### AlGa4As4P (Imm2): the share of Ga replaced by In required for a prescribed Debye temperature

Calculations at the PET-OMat-S level in UPET were used to locate the share of Ga replaced by In at which AlGa4As4P (Imm2) attains a Debye temperature of 264 K, to within 3 K. Runs can be carried out only at 25, 50, 75 and 100 %, with no intermediate settings.

At 50 %, the initial run returns 297 K. Being too high, this value called for a second run to establish the direction, and at 100 % we find 265 K. With this result inside the tolerance, the search stops, having taken two runs in total.